We want the share of Nb replaced by Au at which Nb (bcc) has a density of 15.02 g/cm³, within 0.50 g/cm³. The calculations for this are done with PBEsol in VASP 6.6.1. For this question, the runs are limited to 0, 12.5, 62.5, 87.5 and 100 %. Other settings cannot be computed here.

For a start, we try 87.5 %, which gives 17.87 g/cm³. That is too high, and one run alone does not tell us which way to go, so we make a second run at 62.5 %. It gives 15.05 g/cm³. This falls within the tolerance, so the search is finished.